The task in this entry is to find, among 15 crystals that contain sulfur, one whose extinction coefficient at 589 nm is 0.12 within 0.03. Each candidate is calculated separately with r2SCAN in VASP. I list the minimum direct gap of each candidate as found in earlier calculations.

```
candidate   structure  minimum direct gap (eV)
CaWS4          I4_1/a                     1.21
LaSO             Cmce                     2.40
CuCSN          P6_3mc                     2.71
CdS         rock salt                     2.31
Li2GaInS4       I-42m                     2.56
CuSiAsS           R3m                     0.63
In2S3              Cc                     2.11
Mg3ZnS4         P-43m                     3.59
ScAg2BiS4        P2/m                     1.64
AlGa2Ag3S6       P31c                     1.68
GaInCu2S4       I-42m                     0.61
AlCuS2       P6_3/mmc                     1.98
Cu2HgGeS4       I-42m                     0.32
ScCuS2          P-4m2                     2.03
YCuS2           P-4m2                     1.94
```

Earlier results for crystals that contain sulfur show that those with a larger minimum direct gap mostly have a lower extinction coefficient at 589 nm, and I use this to guide the choice.

The first candidate is Li2GaInS4, and its extinction coefficient at 589 nm comes out as 0.00.

Too low. I therefore pick CdS, whose minimum direct gap is smaller at 2.31 eV, and obtain 0.00.

Since the result lies below the target, I choose a candidate with a smaller minimum direct gap. It is AlCuS2 (1.98 eV), and the result is 0.01.

The value falls short of the target. Next comes AlGa2Ag3S6, with a smaller minimum direct gap of 1.68 eV, and it gives 0.24.

Drawing a straight line through the two latest results, I expect the target at a minimum direct gap of roughly 1.84 eV. Among those left, YCuS2, at 1.94 eV, is nearest, and I obtain 0.09.

This crystal fits 0.12, and it ends the search after five runs.